The density of crystals that contain iridium and a search for a chosen value

In this part I wanted to find out which of 12 crystals that contain iridium has a density of 20.9 g/cm³, within 0.5 g/cm³. I calculated the density for one candidate at a time with LDA in SIESTA. The table below lists the mean atomic mass of each candidate, which was already known.

| candidate | structure | mean atomic mass (u) |
|---|---|---|
| Au3PtIr2 | P4mm | 195.1 |
| PdIrSi2 | P2_1/m | 88.7 |
| NiIrSi4 | R-3m | 60.5 |
| VIrSi | half-Heusler | 90.4 |
| HfIrRu2O8 | C2/m | 58.4 |
| TaCoIrRu | Pmmm | 133.3 |
| Cu3Ir | P6_3/mmc | 95.7 |
| TaIr5 | C2/m | 190.3 |
| ZrIrSb | half-Heusler | 135.1 |
| Ir3Ru3W2 | P-6m2 | 155.9 |
| TaAlIr2 | P4/mmm | 148.1 |
| InIrBi | half-Heusler | 172.0 |

I chose the next candidate based on earlier results for crystals that contain iridium, where a higher mean atomic mass usually comes with a higher density.

I began the search with PdIrSi2 and obtained 10.4 g/cm³.

The value was too low. I therefore picked Au3PtIr2, with a higher mean atomic mass of 195.1 u, and got 20.9 g/cm³.

This crystal is the one I was looking for, so the search ended there.